At which biaxial strain in the (001) plane does the phonon-limited electron mobility at 300 K of AlInAs2 (P-4m2) reach 3138 cm²/(V s), within 10 cm²/(V s)? Calculations with PBEsol in Quantum ESPRESSO answer this. Mobilities combine HSE06 bands (VASP) with GGA electron–phonon couplings (Quantum ESPRESSO). Runs are possible at 0, +0.75, +1.5 and +2.25 % and at no other setting.

The first run, at +2.25 %, gives 3300 cm²/(V s). Next comes +1.5 %, which gives 3204 cm²/(V s). It is chosen because the first run, made at the extreme setting, gave a value that was too high, so only settings on the opposite side are left to try. A straight line through the last two runs reaches the target at about +0.98 %. The nearest available setting is +0.75 %, which gives 3144 cm²/(V s). That result is close enough to 3138 cm²/(V s), and the search stops after three runs.

The table below lists every run described above, in the order in which it was made.

| strain (%) | electron mobility at 300 K (cm²/(V s)) |
|---|---|
| 2.25 | 3300 |
| 1.5 | 3204 |
| 0.75 | 3144 |